Which of 12 crystals of space group I4mm has a shear modulus of 51 GPa, within 4 GPa? The shear modulus is calculated with MACE-MPA-0 in MACE 0.3.16, one candidate at a time. Earlier calculations give the volume per atom of each candidate:

```
candidate  volume per atom (Å³)
TiTa2SiC2                 13.54
BaSr3Sb2O                 32.15
TiAlCu                    14.39
Pt3IrSi4                  14.34
ZrHfN2O                   17.84
CoNiCu                    11.31
SmYCuO4                   13.06
CaRu2AsP                  17.34
ZrHfNbN3                  11.71
Sr3NbAlO7                 13.78
SrPBr                     31.39
ZrTi3TaN5                 10.48
```

Among crystals of space group I4mm, a larger volume per atom has mostly gone with a lower shear modulus in earlier results. The choice follows this trend. For TiTa2SiC2, the first candidate, the shear modulus comes out as 80 GPa. Too high. Next comes ZrHfN2O, with a larger volume per atom of 17.84 Å³. Result: 30 GPa. A straight line through the last two results puts the target at a volume per atom of about 16.03 Å³. CaRu2AsP comes nearest among those left, at 17.34 Å³, and gives 50 GPa. This is the crystal that was looked for, so the search ends.